Our aim was to locate the biaxial strain in the (0001) plane at which Mo2TeS3 (P-6m2) has a density of 6.02 g/cm³, allowing a deviation of 0.02 g/cm³, and we did this through a series of PBE+D3(BJ) calculations in VASP. The calculations could only be carried out at -2, -1, 0, +1 and +2 %, so the answer has to be read from these settings.

We began at 0 % and obtained 6.13 g/cm³.

Since stretching a crystal usually lowers its density, and the value found so far was too high, the search shifted to +1 %, where the result was 6.03 g/cm³.

Since this is within the tolerance, the search was complete.